We have 11 crystals that contain boron. We want one with a volume per atom of 18.09 Å³, give or take 0.40 Å³. Each candidate is calculated separately with PBE in VASP 6.6.1.

We already know the mean atomic mass of each candidate. They are shown in the table below.

| candidate | structure | mean atomic mass (u) |
|---|---|---|
| B5O | P6/mmm | 12 |
| HfB | zinc blende | 95 |
| Ca3B | I4/mmm | 33 |
| BO | Fd-3m | 13 |
| TiB4 | Pm-3m | 18 |
| Si3B4 | P6/mmm | 18 |
| Si4BN3 | P-43m | 21 |
| BF | CsCl type | 15 |
| WSiB4 | P4/mmm | 43 |
| RhBSe3 | cubic perovskite | 70 |
| FeB3 | I4/mmm | 22 |

The mean atomic mass is a good guide here. For crystals that contain boron, earlier results show that a higher mean atomic mass mostly means a larger volume per atom. We choose candidates with this in mind.

1. First we calculate FeB3. The result is 6.77 Å³.
2. The value lies below the target. The next candidate should have a higher mean atomic mass. RhBSe3 has 70 u, and it gives 16.64 Å³.
3. The target is higher than this. We move to a crystal with a higher mean atomic mass. That is HfB, at 95 u. The result is 18.02 Å³.

This crystal fits. The search is over.